The task is to find the biaxial strain in the (10-10) plane at which Sc2AlGaO6 (P-6m2) has a mean nearest-neighbour distance of 1.9227 Å, within 0.0010 Å, using PBEsol in VASP. The choice is limited to -1.5, -0.75, 0, +0.75 and +1.5 %, since runs are possible only there.

Starting at 0 %, the value is 1.9389 Å. So far the result is too high, and stretching a crystal usually moves its atoms apart. The search therefore continues with -1.5 %, giving 1.9228 Å. The target is reached at -1.5 %, where the value is 1.9228 Å.